Calculations with PBEsol in VASP 6.6.1 are used to search 10 crystals of two elements for a transverse speed of sound of 1.296 km/s, within 0.100 km/s. One candidate is calculated at a time. The following table summarises the volume per atom of the candidates, taken from earlier calculations.

<table>
<tr><th>candidate</th><th>volume per atom (Å³)</th></tr>
<tr><td>TaFe (CsCl type)</td><td>13.9</td></tr>
<tr><td>Hf2Cu (I4/mmm)</td><td>18.0</td></tr>
<tr><td>Pd3Si2 (P-3m1)</td><td>14.8</td></tr>
<tr><td>WS2 (Fd-3m)</td><td>16.8</td></tr>
<tr><td>LiAl (Fd-3m)</td><td>15.9</td></tr>
<tr><td>VAs (NiAs type)</td><td>14.7</td></tr>
<tr><td>HgTe (P3_221)</td><td>29.9</td></tr>
<tr><td>V2C (CdI2 type)</td><td>10.6</td></tr>
<tr><td>BeO (zinc blende)</td><td>6.9</td></tr>
<tr><td>ScIr3 (Cu3Au type)</td><td>14.8</td></tr>
</table>

For crystals of two elements, earlier results indicate that the transverse speed of sound is mostly lower where the volume per atom is larger. This trend is used to select the next candidate.

For ScIr3, the first candidate, the calculated transverse speed of sound is 2.711 km/s. The result lies above the target, so WS2 is taken next because of its larger volume per atom of 16.8 Å³. It gives 2.696 km/s. Since the result exceeds the target, the next candidate should have a larger volume per atom. This is Hf2Cu (18.0 Å³), which gives 2.168 km/s. With the result too high, a candidate with a larger volume per atom is selected, namely HgTe at 29.9 Å³. It yields 1.281 km/s. After four runs, HgTe is found to meet the target, with 1.281 km/s.